The goal is the pressure at which CsF (rock salt) has a density of 5.184 g/cm³, to within 0.030 g/cm³. Each run uses r2SCAN+rVV10 in VASP 6.6.1. Calculations can be done for 0, 1, 2, 3 and 4 GPa and for no other setting.

We start at 0 GPa and get 4.775 g/cm³. Current value: too low. Because pressure raises the density, we move to 1 GPa. Result: 4.928 g/cm³. Assuming a straight line through the last two runs, the target falls at about 2.7 GPa. The nearest setting, 3 GPa, gives 5.188 g/cm³. This is within the tolerance. The search ends.